# Screening crystals of space group P3m1 for a target Fermi velocity

The question was which of 10 crystals of space group P3m1 had a Fermi velocity of 2.6 ×10⁵ m/s, within 0.1 ×10⁵ m/s. I calculated the Fermi velocity for one candidate at a time with PW91 in FLEUR MaX-R8.1. All structures had been relaxed with PBE first, and the calculations here were done on those. The mean atomic mass of each candidate was already known and is listed below.

| candidate | mean atomic mass (u) |
|---|---|
| AlFeSbN | 54.65 |
| NbCrCN | 42.73 |
| GeSnPb2 | 151.44 |
| GeSnPbC | 102.64 |
| ReMo | 141.08 |
| TiAl2Ni | 40.13 |
| FeNi2Pt | 92.08 |
| HfNbCN | 74.35 |
| AlFeAsN | 42.94 |
| TaNbCN | 74.97 |

Among crystals of space group P3m1, earlier results showed mean atomic mass and Fermi velocity mostly rising together: a higher mean atomic mass usually meant a higher Fermi velocity. This guided the choice. First I calculated AlFeAsN. Its Fermi velocity was 3.0 ×10⁵ m/s. Since the value was too high, I went for TiAl2Ni, with a lower mean atomic mass of 40.13 u. It came out at 2.0 ×10⁵ m/s. The result was below the target, so the next candidate needed a higher mean atomic mass. I chose NbCrCN (42.73 u), which gave 2.6 ×10⁵ m/s. The result was within the tolerance, so the search among the crystals ended here after three runs.